Using MACE-MPA-0 in MACE, we look for the strain along [0001] under uniaxial stress at which Co2NiSi6 (P-3m1) has a uniaxial stress of -5.33 GPa, give or take 0.70 GPa. The available settings are -2.4, -1.2, +1.2 and +2.4 %. Calculations at any other setting cannot be requested.

A first run at -1.2 % yields -3.24 GPa.

The next run uses -2.4 %. It was chosen because the value so far is too high and because more stretching needs more tensile stress. The result is -6.80 GPa.

The target of -5.33 GPa lies between the results for -2.4 % and -1.2 %, which are neighbouring settings, but neither result is within the tolerance. The closer of the two is -2.4 %, with -6.80 GPa. A straight line between the two results reaches the target at about -1.9 %.